### Search for a given density of states near the Fermi level in crystals of space group Pmm2

Which of 10 crystals of space group Pmm2 reaches a density of states near the Fermi level of 0.17 states/eV per atom, within 0.01 states/eV per atom? r2SCAN calculations in the unnamed plane-wave code test one candidate at a time. The geometries used here were relaxed with PBEsol beforehand.

Below, the mean atomic mass of each candidate, known in advance.

\begin{tabular}{lr}
\hline
candidate & mean atomic mass (u) \\
\hline
NbSn2SbO6 & 54.81 \\
AlGaAsN & 46.41 \\
WMo & 139.90 \\
VSn2SbO6 & 50.61 \\
La2Al3In & 78.93 \\
CuAu5Sn2 & 160.73 \\
Ag3AuBi3Sb & 158.66 \\
CuPd5Sn2 & 104.13 \\
TaSn2SbO6 & 63.61 \\
Al2CuAg & 56.34 \\
\hline
\end{tabular}

For crystals of space group Pmm2, earlier results suggest that the density of states near the Fermi level is mostly higher where the mean atomic mass is higher, so the choice follows the mean atomic mass.

The search starts with NbSn2SbO6, which gives 0.23 states/eV per atom. The result is too high. Next comes AlGaAsN, whose mean atomic mass is lower (46.41 u). It gives 0.12 states/eV per atom. From the last two results, a straight line points to a mean atomic mass near 50.23 u. VSn2SbO6 is nearest among those left, with 50.61 u, and gives 0.21 states/eV per atom. Outcome: none. By the search rule and the results so far, the mean atomic mass should lie between 46.41 u and 50.61 u. No remaining candidate has a mean atomic mass in that interval. The nearest value came from VSn2SbO6 (0.21 states/eV per atom).